The goal is an elastic constant C33 of 274.54 GPa, within 10.00 GPa, among 13 crystals of space group I-4. The candidates are calculated one by one with MACE-MPA-0 in MACE. We start from the formation energy of each candidate, which earlier calculations provide, as shown in the following table.

| candidate | formation energy (eV/atom) |
|---|---|
| LaHf2TaO8 | −3.4694 |
| Ga4InP5 | −0.3797 |
| Be2GeSnSb4 | 0.0439 |
| BPS4 | −0.2567 |
| BeAg2PbSe4 | −0.3044 |
| Be2SiSnP4 | −0.3052 |
| YNbGe2O8 | −2.4499 |
| YHf2TaO8 | −3.5091 |
| Li2CdSiTe4 | −0.5490 |
| ZrHfSiGeO8 | −2.9832 |
| HfWS4 | −0.6834 |
| ZnCu2SnO4 | −1.0582 |
| AgGeBO4 | −1.6829 |

Among crystals of space group I-4, a higher formation energy has mostly gone together with a lower elastic constant C33 in earlier results. We use this to choose the next candidate. For AgGeBO4, the first candidate, the calculation yields 129.14 GPa. Because the result is too low, we choose YHf2TaO8 next, whose formation energy of −3.5091 eV/atom is lower. Its value is 276.71 GPa. This is the crystal we were looking for, so the search ends here, after two runs.